The aim is to find the biaxial strain in the (0001) plane at which AlAgO2 (P6_3/mmc) has a volume per atom of 11.975 Å³ (tolerance 0.040 Å³). Calculations were run with SevenNet-l3i5+D3(BJ) in SevenNet 0.13.0. The available settings are limited to 0, +1.5, +3 and +4.5 %.

The first run, at 0 %, gives 11.115 Å³. The value so far is too low. Since stretching a crystal usually gives it more volume, the next run used +1.5 %, which gave 11.398 Å³. Drawing a straight line through the last two results puts the target near +4.6 %. At +4.5 %, the nearest setting available, the value is 11.974 Å³. That lies close enough to 11.975 Å³, and the search stops after three runs.